The search concerns Co7Ir (P-6m2) and asks which biaxial strain in the (0001) plane brings its volume per atom to 11.401 Å³, within 0.050 Å³. The answer is obtained from PBEsol calculations in Quantum ESPRESSO. Calculations are available only at -1.5, 0, +1.5 and +3 %.

A first calculation at 0 % yields 11.069 Å³.

Because stretching a crystal usually gives it more volume, a value that is too low points to +1.5 % as the next setting. This run gives 11.302 Å³.

The change was in the right direction, though insufficient. Continuing further, a run at +3 % gives 11.530 Å³.

The results for +1.5 % and +3 %, two neighbouring settings, enclose the target of 11.401 Å³, and no setting between them is available. Neither result is within the tolerance. The closer one is +1.5 %, with 11.302 Å³, and a straight-line estimate reaches the target at about +2.2 %.

The runs described above are listed below in the order in which they were carried out.

| strain (%) | volume per atom (Å³) |
|---|---|
| 0 | 11.069 |
| 1.5 | 11.302 |
| 3 | 11.530 |